**Finding the share of Ti replaced by Hf that gives ZrTi3O8 (C2/m) a chosen band gap**

Using SCAN in VASP, we look for the share of Ti replaced by Hf that brings the band gap of ZrTi3O8 (C2/m) to 2.396 eV, within 0.090 eV. PBE supplies the relaxed structures on which these calculations rest. Here the calculation accepts only a few settings, namely 0, 33.3, 66.7 and 100 %.

Our first setting is 0 %. It gives 2.231 eV. Our first choice is the setting at one end of the range, and the result is too low. Only one side is left to search. We continue with 33.3 %, which gives 2.452 eV. With this value inside the tolerance, the search is complete after two runs. Exactly 2.396 eV corresponds, by interpolation between the runs, to about 24.9 %.